Finding the share of Ge replaced by Si that gives Cu2Ge (P4/nmm) a chosen volume per atom

We want to know at which share of Ge replaced by Si the volume per atom of Cu2Ge (P4/nmm) comes to 13.26 Å³, allowing a deviation of 0.04 Å³. Calculations with PBEsol in GPAW give the answer. Keep in mind that the settings are fixed in advance. Only 0, 25, 50, 75 and 100 % can be used.

The first run, at 100 %, gives 12.63 Å³. The first run used a setting at one end of the range, and its value came out too low. Only settings on one side remain, so the next run uses 50 %. It gives 13.05 Å³. Following a straight line through the last two points, the target should lie near 25 %. So the next run is at 25 %, the closest setting, and gives 13.26 Å³. With this result close enough to 13.26 Å³, the search ends after three runs.